I searched 10 sheets that contain iron for a work function of 6.259 eV, allowing 0.090 eV either way, calculating one candidate at a time with PBEsol in VASP. Each candidate's mean nearest-neighbour distance is known from earlier calculations and is given in the following table.

| candidate | mean nearest-neighbour distance (Å) |
|---|---|
| MnFeTe2 | 2.5452 |
| Fe2TeSe | 2.4005 |
| Fe2SeS | 2.1753 |
| MgFeI3Cl | 2.6507 |
| FeTe | 2.5277 |
| CrFeO4 | 1.8810 |
| FeSe | 2.2765 |
| V2FeO6 | 1.9066 |
| FeClO | 2.0366 |
| FeS | 2.1465 |

Earlier results show that, among sheets that contain iron, a larger mean nearest-neighbour distance mostly goes with a smaller work function. This guided which candidate I tried next.

I started with FeS, whose work function came out as 4.866 eV. That is too low, so I moved to a crystal with a smaller mean nearest-neighbour distance: CrFeO4, at 1.8810 Å. It gave 7.035 eV. The last two results place the target at a mean nearest-neighbour distance of about 1.9760 Å on a straight line. Nearest among the remaining crystals is FeClO (2.0366 Å), which gave 6.314 eV. With this result within the tolerance, the search is over after three runs, and this is the crystal I was after.